## Targeting a given shear modulus within crystals of space group P-43m

The candidates are 12 crystals of space group P-43m, and the target is a shear modulus of 37.6 GPa, within 2.0 GPa. Calculations with PBEsol in GPAW 26.7.0 treat them one at a time. The table below lists the mean nearest-neighbour distance of every candidate, taken from earlier calculations.

```
candidate   mean nearest-neighbour distance (Å)
RbK3Na4Te4                                 3.34
CdHg3Te4                                   2.81
Cd3HgS4                                    2.52
AlIn3N4                                    2.01
Si7C                                       2.12
Al4Sb3As                                   2.56
Ba4GeBr4                                   3.21
Zr3SnC4                                    2.18
Al3GaSb4                                   2.66
Zn3HgTe4                                   2.65
Cu4Br3Cl                                   2.35
Zn3CdS4                                    2.35
```

The choice is guided by earlier results for crystals of space group P-43m: in these, a larger mean nearest-neighbour distance mostly comes with a lower shear modulus.

Al3GaSb4 comes first and gives 29.6 GPa. This is too low, so a crystal with a smaller mean nearest-neighbour distance is next: Cd3HgS4, with 2.52 Å. It gives 17.2 GPa. With Cd3HgS4, the result moved the wrong way, a sign that the mean nearest-neighbour distance does not determine everything. The search proceeds nonetheless. Since the result falls short of the target, the next choice is Si7C, whose mean nearest-neighbour distance of 2.12 Å is smaller. It yields 69.7 GPa. The next candidate, Cu4Br3Cl, has a larger mean nearest-neighbour distance of 2.35 Å, chosen because the last result was too high. Its result is 11.7 GPa. A straight line through the last two results puts the target at a mean nearest-neighbour distance of about 2.25 Å. Of the remaining candidates, Zr3SnC4 comes nearest with 2.18 Å and gives 38.9 GPa. This is the crystal that matches 37.6 GPa, found after five runs.